Which of 8 crystals of space group Pmn2_1 has a minimum direct gap of 0.896 eV, within 0.020 eV? The minimum direct gap is calculated for one candidate at a time with r2SCAN+rVV10 in VASP 6.6.1. The structures used here had first been relaxed with rev-vdW-DF2. Each candidate's mean atomic mass is already available, as listed here.

```json
[
  {"candidate": "SnPbTe2", "mean atomic mass (u)": 145.3},
  {"candidate": "Mo2Te3Se", "mean atomic mass (u)": 108.9},
  {"candidate": "PbSnS2", "mean atomic mass (u)": 97.5},
  {"candidate": "GeSnSeS", "mean atomic mass (u)": 75.6},
  {"candidate": "GeSnO2", "mean atomic mass (u)": 55.8},
  {"candidate": "GeSnSe2", "mean atomic mass (u)": 87.3},
  {"candidate": "SnPbSe2", "mean atomic mass (u)": 121.0},
  {"candidate": "GeSnS2", "mean atomic mass (u)": 63.9}
]
```

For crystals of space group Pmn2_1, previous calculations show a trend: as the mean atomic mass rises, the minimum direct gap mostly falls. A higher mean atomic mass therefore suggests a smaller minimum direct gap.

The calculation for GeSnO2, the first candidate, gives 2.450 eV.

Too high. The next candidate should have a higher mean atomic mass, so we take SnPbTe2 (145.3 u). Its result is 0.556 eV.

Based on a straight line through the last two values, the target lies at a mean atomic mass of approximately 129.2 u. The closest candidate not yet calculated is SnPbSe2, at 121.0 u, and its result is 0.894 eV.

The search stops here, since this crystal meets the requirement. It took three runs.